Y3AlIn4N8 (C222): solving for the strain along [100] under uniaxial stress at a given mean nearest-neighbour distance

For Y3AlIn4N8 (C222), which strain along [100] under uniaxial stress brings the mean nearest-neighbour distance to 2.2263 Å, within 0.0020 Å? Each trial is a PBEsol calculation in VASP. The available settings are 0, +1.5, +3 and +4.5 %. There are no runs at any other setting.

We start at +4.5 %. That gives 2.2103 Å. We started at one end of the settings and landed too low. So the search continues on the only side left, with +1.5 %, giving 2.2410 Å.

Draw a straight line through the last two points: it hits the target near +2.9 %. We take +3 %, the closest setting, and get 2.2267 Å. That meets the target of 2.2263 Å within the tolerance, which ends the search.